**Searching crystals of space group F-43m for a target density**

Among 9 crystals of space group F-43m, the question is which has a density of 13.4 g/cm³, within 0.4 g/cm³. To answer it, candidates are calculated in turn with MS2 in GPAW. The following table gives the known mean atomic mass of every candidate.

| candidate | mean atomic mass (u) |
|---|---|
| LiHfAlPd | 79.7 |
| LiIn2Ge | 77.3 |
| Li2GaIr | 69.0 |
| TiSiO4 | 23.3 |
| LiCd2Ge | 76.1 |
| VAlRe2 | 112.6 |
| HfSiO4 | 45.1 |
| HfMnIrGe | 124.6 |
| Ca2LiGe | 39.9 |

Within crystals of space group F-43m, the density has mostly been higher where the mean atomic mass is higher, according to earlier results. This rule, limited to crystals of space group F-43m, steers the choice of candidates.

We begin with HfSiO4. Its density comes out as 3.2 g/cm³. Since the result lies below the target, we turn to a crystal with a higher mean atomic mass. This is HfMnIrGe, at 124.6 u, and it gives 14.3 g/cm³. A linear estimate through the last two results gives a mean atomic mass of about 118.2 u. Next is VAlRe2, with 112.6 u, the closest among the remaining candidates. The result is 13.3 g/cm³. This is close enough to 13.4 g/cm³, so this crystal is the answer to the search.